# A wanted band gap among crystals that contain tin

A band gap of 1.7 eV is wanted, within 0.1 eV. The candidates are 10 crystals that contain tin. Each is calculated in turn, with revPBE in FLEUR. A separate method, PBE, was used earlier to relax the structures. The mean atomic mass is already known for each candidate. It is listed below.

```
candidate          structure  mean atomic mass (u)
Ba2ZrSnO6             P4/mmm                 58.06
Ca2ZrSnO6             P4/mmm                 38.61
Sr2ZrSnO6             P4/mmm                 48.12
BaSnO3      cubic perovskite                 60.81
GeSnO4                  P2/c                 42.56
SiSn                    P3m1                 73.40
RbKSn2O3                R-3m                 58.57
YMn6Ge4Sn2             P-6m2                 72.81
ScSn2               I4_1/amd                 94.13
VRe2Sn                  Ama2                135.52
```

For crystals that contain tin, earlier results indicate that a higher mean atomic mass mostly goes with a smaller band gap. The candidates are chosen with this in mind.

The first candidate is Sr2ZrSnO6. Its band gap comes out as 2.4 eV. Too high a value is found. Next comes YMn6Ge4Sn2, whose mean atomic mass is higher, at 72.81 u. The result is 0.0 eV. A straight line through the last two results puts the target at a mean atomic mass of about 55.32 u. Of the crystals left, Ba2ZrSnO6 comes nearest, with 58.06 u. It gives 2.1 eV. From a straight line through the last two results, about 60.87 u is expected for the mean atomic mass. BaSnO3 is nearest among those left, with 60.81 u. It gives 0.5 eV. The value is too low. The next candidate, RbKSn2O3, has a lower mean atomic mass (58.57 u). For it, 1.3 eV is obtained. Among the untried candidates, none has a mean atomic mass between 58.06 u and 58.57 u. This interval is where the wanted crystal is expected, given the results so far and the search rule. The search is therefore ended without a hit. The closest value was 1.3 eV, for RbKSn2O3.